Which biaxial strain in the (10-10) plane gives Be (hcp) a mean nearest-neighbour distance of 2.1809 Å within 0.0030 Å? Calculations with PBEsol in the unnamed plane-wave code answer this. Runs are restricted to -1.5, -0.75, 0, +0.75 and +1.5 %, with no intermediate settings possible.

The first run, at 0 %, gives 2.2062 Å.

Because stretching a crystal usually moves its atoms apart, a value that is too high points to -1.5 % as the next setting. That run gives 2.1796 Å.

With the result this close to 2.1809 Å, within the tolerance, no further runs are needed. The search took two runs.